For Cd4TeSe2S (P3m1), we search for the biaxial strain in the (0001) plane that gives a mean nearest-neighbour distance of 2.6287 Å, with a tolerance of 0.0008 Å. The calculations use r2SCAN in GPAW. Runs can only be done at the following settings: -1, -0.5, 0, +0.5 and +1 %.

At +1 %, our first calculation gives 2.6436 Å.

We know that stretching a crystal usually moves its atoms apart. With the current value too high, that points towards +0.5 %, and the run there gives 2.6401 Å.

Fitting a straight line to the last two points gives about -1.13 %. The closest setting we can use is -1 %, with a result of 2.6282 Å.

The result lies within the tolerance, which completes the search.